Finding the biaxial strain in the (0001) plane that gives AlGa2In2Sb5 (R3m) a chosen volume per atom

In this search, the setting that changes is the biaxial strain in the (0001) plane, and the goal is a volume per atom of 33.019 Å³ for AlGa2In2Sb5 (R3m), within 0.050 Å³. All runs use PBE in the unnamed plane-wave code. The calculations can only be carried out at a fixed set of settings, namely -0.75, 0, +0.75 and +1.5 %.

The first run, at +1.5 %, gives 33.346 Å³. It is known that stretching a crystal usually gives it more volume. Because the result obtained so far is too high, the next run uses +0.75 %, and it yields 32.987 Å³. That result lies within the tolerance, and the search ends here, after two runs.